# Adjusting the biaxial strain in its plane to give ZrTaSe4 (single layer) a chosen film height

For ZrTaSe4 (single layer), the task is to find the biaxial strain in its plane at which the film height comes to 3.28 Å, give or take 0.01 Å. The runs were done with PBE in GPAW 26.7.0. Keep in mind that we can only run the calculations at 0, +0.8, +1.6 and +3.2 %, so the answer has to be one of those settings.

Starting at +3.2 %, the value is 3.18 Å. Starting at an extreme setting has a useful consequence here: the value was too low, so every remaining candidate lies on the same side. The next run used +1.6 % and returned 3.23 Å. If the value changed linearly, the target would be reached near 0.00 %. So the next run is at 0 %, the nearest setting available, giving 3.28 Å. That is within the tolerance, so the search stops here.